**Searching crystals that contain tin for a crystal with a given effective hole mass**

We calculate the effective hole mass of 13 crystals that contain tin one by one with MS2 in VASP until one reaches 0.690 mₑ within 0.100 mₑ. We relax the crystal structures with r2SCAN before these calculations.

The candidates and their band gaps, known from earlier calculations, appear in the table.

```
candidate            band gap (eV)
Mg2GeSnS6 (R3)                 1.5
RbSn2N3O12 (R-3)               3.2
RbSn2Sb3O12 (R-3)              2.2
Sn2OF2 (P4_2/nmc)              2.1
ZrSi4Ge2SnO16 (Cm)             3.0
Ge3Sn3N8 (R-3m)                0.7
CsSnBr2Cl (P4/mmm)             0.6
AlAgSnTe4 (I-4)                0.9
Sr2Sn (Pnma)                   0.4
CsSnIBr2 (P4/mmm)              0.3
Cs2Sn2Br3Cl3 (Pmm2)            1.0
Ge3SnTe4 (Cm)                  0.4
WSnO5 (C2)                     2.5
```

The search relies on earlier results for crystals that contain tin, in which a larger band gap mostly comes with a larger effective hole mass.

For CsSnIBr2, the first candidate, we get 0.045 mₑ.

The last value lies below the target, so the next candidate needs a larger band gap. We choose Ge3Sn3N8 (0.7 eV), which gives 0.678 mₑ.

This crystal is the one the search looks for, so it ends here.